This search looked for a crystal among 13 crystals of space group I-4m2 that contain arsenic whose minimum direct gap was 1.727 eV to within 0.060 eV. Each candidate was calculated separately with PBE0@PBE in GPAW 26.7.0. All structures used here had been relaxed beforehand with PBEsol. Values of mean atomic mass, available in advance for all candidates, are listed here.

| candidate | mean atomic mass (u) |
|---|---|
| GaIn2AsP2 | 72.7 |
| Al2GaSbAs2 | 65.9 |
| AlGa2AsP2 | 50.5 |
| Al2InSbAs2 | 73.4 |
| Al2BSbAs2 | 56.1 |
| Al2InAsP2 | 50.9 |
| Al2InAs3 | 65.6 |
| AlGa2As2P | 57.9 |
| Lu2AsPO8 | 48.7 |
| AlIn2AsP2 | 65.6 |
| Ga3AsP2 | 57.7 |
| Al3Sb2As | 66.6 |
| Al2InSb2As | 81.2 |

For crystals of space group I-4m2 that contain arsenic, earlier results indicated that minimum direct gap mostly fell as mean atomic mass rose, with a higher mean atomic mass giving a smaller minimum direct gap. Candidates were chosen accordingly.

1. The first candidate was AlGa2As2P, with a minimum direct gap of 2.769 eV.
2. The result was above the target, so the next candidate had a higher mean atomic mass. This was AlIn2AsP2 (65.6 u), which gave 2.228 eV.
3. A straight line through the last two results gave about 72.7 u for the mean atomic mass at the target. The candidate left closest to this was GaIn2AsP2, at 72.7 u, and it gave 1.735 eV.

This crystal was within the tolerance of the target, and the search ended after three runs.